Goal: a volume per atom of 15.14 Å³ (tolerance 0.02 Å³) for SrCu5 (P6/mmm), by adjusting the biaxial strain in the (0001) plane. Method: PBEsol in the unnamed code. I can only run calculations at the following settings: -3, -2, -1 and 0 %.

At 0 %, the first result was 15.32 Å³.

So far the result is too high. It is known that stretching a crystal usually gives it more volume. On that basis I continued with −1 %, which gave 15.14 Å³. The result lies within the tolerance of the target, so no further runs are needed.